Finding a chosen maximum atomic spin moment among crystals of space group Pm

Here we look for a crystal among 14 crystals of space group Pm with a maximum atomic spin moment of 2.226 μB, within 0.090 μB, calculating the maximum atomic spin moment with r2SCAN in VASP candidate by candidate. All calculations start from structures that had already been relaxed with PBEsol. From earlier calculations, the candidates have the following values of density of states near the Fermi level.

| candidate | DOS within 0.2 eV of the Fermi level (states/eV per atom) |
|---|---|
| MnCo2NiB4 | 0.297 |
| CoPt5Si2Ge | 0.309 |
| MnFe4Co3 | 0.396 |
| NiPt2RuSi4 | 0.258 |
| CoRu3Si3Ge | 0.507 |
| MnFe3B4 | 0.541 |
| Fe4CoNi | 0.597 |
| Fe4CoPd | 0.604 |
| MnCrB7C | 0.258 |
| CoPd4PtSi3 | 0.178 |
| Fe3Co5 | 0.581 |
| Mn3CoB4 | 0.319 |
| CoIr5Si2Ge | 0.531 |
| CrMoBiSb3 | 0.343 |

Among crystals of space group Pm, a higher density of states near the Fermi level has mostly gone with a larger maximum atomic spin moment in earlier results. That is a useful guide for picking the next candidate.

The search starts with MnFe4Co3, which gives 3.073 μB. Since the result is above the target, a crystal with a lower density of states near the Fermi level comes next. MnCrB7C, at 0.258 states/eV per atom, gives 0.724 μB. A straight line through the last two results puts the target at a density of states near the Fermi level of about 0.346 states/eV per atom. Of the candidates left, CrMoBiSb3 comes nearest, at 0.343 states/eV per atom, and gives 3.492 μB. A linear estimate based on the last two results gives a density of states near the Fermi level of about 0.304 states/eV per atom. Since CoPt5Si2Ge is nearest among those left, at 0.309 states/eV per atom, it is calculated next and gives 1.219 μB. A linear estimate from the last two results points to a density of states near the Fermi level of about 0.324 states/eV per atom. Mn3CoB4, at 0.319 states/eV per atom, is the nearest of those left, and its result is 2.273 μB. This is the crystal that was being looked for, so the search ends here.